## Biaxial strain in its plane required for a target work function in NbSe2 (single layer)

Calculations with PBEsol in GPAW are used to find the biaxial strain in its plane at which NbSe2 (single layer) has a work function of 5.62 eV, within 0.01 eV. The available settings are limited to 0, +1.2, +2.4 and +3.6 %.

A value of 5.57 eV results from the initial run at 0 %. +2.4 % was chosen next and gave 5.66 eV. It was selected because the first run, made at an extreme setting, gave a value that was too low, which leaves only the settings on one side. A straight line through the last two runs reaches the target at about +1.3 %. The nearest available setting, +1.2 %, gives 5.62 eV. The result is close enough to 5.62 eV, so the search is ended. In total, three runs were made.

The runs are summarized in the following table in order of execution.

```
strain (%)  work function (eV)
0                         5.57
2.4                       5.66
1.2                       5.62
```